Which of 8 crystals that contain tantalum has a formation energy of −3.1182 eV/atom, within 0.0900 eV/atom? This is found by calculations with vdW-DF in SIESTA 5.4.2, one candidate at a time.

For each candidate, the mean atomic mass is known in advance. The values are as follows.

| candidate | structure | mean atomic mass (u) |
|---|---|---|
| TiTaW2 | Pmmm | 149.12 |
| TaRuW2 | F-43m | 162.43 |
| TiTaO4 | Pmn2_1 | 48.80 |
| TaW2Mo | F-43m | 161.15 |
| TaCo | CsCl type | 119.94 |
| HfTaC2 | P-4m2 | 95.87 |
| TaAl3Ni2 | P4/mmm | 63.21 |
| TaZnO3 | cubic perovskite | 58.87 |

Earlier results for crystals that contain tantalum show that those with a higher mean atomic mass mostly have a higher formation energy. This is used to guide the choice.

The search begins with HfTaC2. It gives −0.4526 eV/atom. Too high a value is found. Next comes TiTaO4, whose mean atomic mass is lower, at 48.80 u. The result is −3.0950 eV/atom. The crystal sought has therefore been found.